Adjusting the biaxial strain in the (001) plane to set the strain normal to the plane of ZrCo2Si2 (I4/mmm)

For ZrCo2Si2 (I4/mmm), the aim was to find the biaxial strain in the (001) plane at which the strain normal to the plane came to 0.733 %, to within 0.200 %. This was done by calculations with PBE, using SIESTA 5.4.2. No settings other than -2, -1, +1 and +2 % could be used for the runs.

A first run was made at +1 %. It gave -0.771 %. Because a crystal that is stretched in a plane usually gets thinner across it, and the value up to this point was too low, -2 % was taken as the next setting. It yielded 1.523 %.

A straight line through the two most recent runs met the target at roughly -1.0 %. Since -1 % was the nearest available setting, it was taken next. It gave 0.772 %. This result met the target of 0.733 % within the tolerance, which ended the search after three runs.